# Crystals of space group I-4 screened for a target band gap

We search 10 crystals of space group I-4 for one whose band gap equals 4.481 eV within 0.200 eV. Each candidate requires a calculation with SCAN, carried out in VASP 6.6.1. Earlier calculations give the mean nearest-neighbour distance for each candidate, as shown below.

```
candidate    mean nearest-neighbour distance (Å)
Sc2AlGaN4                                 1.9611
Sc2CdS4                                   2.4583
AlPSe4                                    2.2490
AlGaCuAgTe4                               2.5955
AlPO4                                     1.5558
AlGaIn2N4                                 1.9676
AlPS4                                     2.0810
Ba2WMoO8                                  1.9382
GaInHgTe4                                 2.6949
Ga2CdS4                                   2.3197
```

The choice is guided by earlier results for crystals of space group I-4, which show that those with a larger mean nearest-neighbour distance mostly have a smaller band gap.

For AlGaIn2N4, taken first, the result is 1.327 eV. The result falls short of the target. The next candidate therefore has a smaller mean nearest-neighbour distance: AlPO4 (1.5558 Å), which gives 6.448 eV. The result exceeds the target. The next candidate therefore has a larger mean nearest-neighbour distance: Ba2WMoO8 (1.9382 Å), which gives 4.570 eV. This crystal is therefore the one that was sought, and the search ends here.